### Tuning the density of NbW2MoS8 (P3m1) by biaxial strain in the (0001) plane

We search for the biaxial strain in the (0001) plane that brings the density of NbW2MoS8 (P3m1) to 6.47 g/cm³ ± 0.01 g/cm³, using PBE+D3(BJ) in GPAW 26.7.0. The accessible settings are limited to -0.8, 0, +0.8 and +1.6 %.

A first calculation at 0 % returns 6.39 g/cm³.

The search moves to -0.8 %, because the value is too low and stretching a crystal usually lowers its density. The result there is 6.47 g/cm³.

This is within the tolerance, so the search ends after two runs.